## Biaxial strain in the (001) plane required for a given volume per atom of BaTiO3 (cubic perovskite)

Calculations with rigid-ion Morse, carried out in LAMMPS, are used to find the biaxial strain in the (001) plane that brings the volume per atom of BaTiO3 (cubic perovskite) to 12.917 Å³, within 0.010 Å³. Runs exist for -0.8, 0, +0.8 and +1.6 % only.

The first run, at 0 %, gives 12.825 Å³. It is known that stretching a crystal usually gives it more volume. With the current value too low, the next run uses +1.6 % and yields 13.008 Å³. A straight line through the last two runs reaches the target at about +0.80 %. The nearest available setting is +0.8 %, which gives 12.914 Å³. Here the result is close enough to 12.917 Å³ to fall within the tolerance, which ends the search.